This page tracks a search through 11 crystals of space group P4mm for a maximum zone-centre phonon frequency without LO shift of 886.67 cm⁻¹ within 20.00 cm⁻¹, with each candidate calculated separately in the unnamed code at the PBE level.

The mean atomic mass is already known for every candidate and is listed below.

```
candidate,mean atomic mass (u)
TaAlCu2,84
ReMoO6,47
Ti2CuAg,67
LiZnFe2As2,56
In2Tl2IBr2Cl,120
Ta3Mo3N4,89
HfTi2Sn3O9,52
AgBiO2,87
Ti2HgC2,64
AuAsO2,76
TiSnPb2O6,68
```

To pick candidates, we rely on what earlier results for crystals of space group P4mm show: those with a higher mean atomic mass mostly have a lower maximum zone-centre phonon frequency without LO shift. For In2Tl2IBr2Cl, the first candidate, the calculation yields 107.12 cm⁻¹. Because the result is too low, we choose LiZnFe2As2 next, whose mean atomic mass of 56 u is lower. Its value is 397.13 cm⁻¹. Below target. A candidate with a lower mean atomic mass is taken: ReMoO6, mean atomic mass = 47 u, giving 910.22 cm⁻¹. Drawing a straight line through the two latest results suggests a mean atomic mass of roughly 47 u. The closest remaining crystal is HfTi2Sn3O9, at 52 u, which yields 878.50 cm⁻¹. Since the result agrees with the target value, 886.67 cm⁻¹, within the tolerance, this is the crystal we wanted.